The target is a lattice parameter a of 5.6934 Å for Lu2YScO6 (R32), with a tolerance of 0.0080 Å. The setting to be varied is the pressure. All runs use PBE in CP2K. Runs are possible at 0, 3, 6 and 12 GPa, and at no other setting.

The first run, at 0 GPa, gives 5.7633 Å. So far the result is too high. It is known that pressure usually shortens the lattice parameters. The search therefore moves to 3 GPa. The value there is 5.7382 Å. Drawing a straight line through the last two points, we expect the target near 8.4 GPa. The run at 6 GPa, the nearest setting, gives 5.7154 Å. The step was in the right direction but too small. The next setting is 12 GPa. There the value is 5.6759 Å. The settings 6 GPa and 12 GPa are neighbours, and the target of 5.6934 Å lies between their results. Neither result is within the tolerance. The closest is 12 GPa, with 5.6759 Å. A straight line between the two results reaches the target at about 9.3 GPa.